Target: a lattice parameter a of 3.2555 Å ± 0.0030 Å for ZnO (wurtzite). Setting varied: share of Zn replaced by Mg. Method: PBEsol, run in VASP. The accessible settings are limited to 0, 25, 50, 75 and 100 %.

A first run at 75 % yields 3.2828 Å. The result exceeds the target. A second run, at 100 %, shows the direction and gives 3.3013 Å. Wrong direction. Going to the other side, to 25 %, gives 3.2552 Å. The target 3.2555 Å is met within the tolerance, and the search ends. For exactly 3.2555 Å, interpolation between runs gives about 25.5 %.

In order, the runs were as follows.

| share replaced (%) | a (Å) |
|---|---|
| 75 | 3.2828 |
| 100 | 3.3013 |
| 25 | 3.2552 |